This part of the work searches over biaxial strain in the (010) plane for Ni2Pd (Immm) until its density matches 10.56 g/cm³ to within 0.01 g/cm³, using PBEsol calculations in VASP. For now, the set of settings we can run is limited to -2, -1, 0, +1 and +2 %.

The first run, at -1 %, gives 10.48 g/cm³.

So far the result is too low. Since stretching a crystal usually lowers its density, we moved to -2 % next, and that gave 10.55 g/cm³.

With that inside the tolerance, we can stop. The search used two runs altogether.